### Finding the thickness of a film with (010) faces that gives HfTiN (Cmmm) a set mean nearest-neighbour distance

At which thickness of a film with (010) faces would the mean nearest-neighbour distance of HfTiN (Cmmm) come to 2.085 Å, within 0.002 Å? We answered this with PBEsol runs in the unnamed plane-wave code. Runs were possible only at 3.7, 7.5, 11.2 and 15 Å.

The first run, at 15 Å, gave 2.115 Å. Because the first run, at an extreme setting, already gave a value that was too high, the search could only move in one direction. 11.2 Å came next and gave 2.114 Å.

The change was in the right direction but too small, so we went on to 7.5 Å, which gave 2.107 Å. The direction was right but the step too small, so we tried 3.7 Å. This gave 2.085 Å. The value was within the tolerance, which ended the search.